At which strain along [0001] under uniaxial stress does the mean nearest-neighbour distance of Sb (R-3m) reach 2.9329 Å, within 0.0005 Å? Calculations with PBEsol in VASP 6.6.1 answer this. Calculations can be run at -2.4, -1.2, 0, +1.2 and +2.4 % only.

At -2.4 % the result is 2.9355 Å.

Run one, at the limit of the range, gave too high a value, which leaves the settings on one side. Of these, -1.2 % is next and yields 2.9332 Å.

The result is within the tolerance, and the search stops.